Using VASP and PBEsol, we sought the biaxial strain in the (0001) plane at which the volume per atom of Mg2ZnO3 (P-3m1) comes to 9.46 Å³, with a tolerance of 0.02 Å³. Runs are available only at -2.4, -1.6, -0.8 and 0 %.

First result: 9.36 Å³, at -0.8 %. So far the result is too low, and stretching a crystal usually gives it more volume. The search therefore moves to 0 %, with 9.47 Å³. The result is within tolerance, which ends the search after two runs.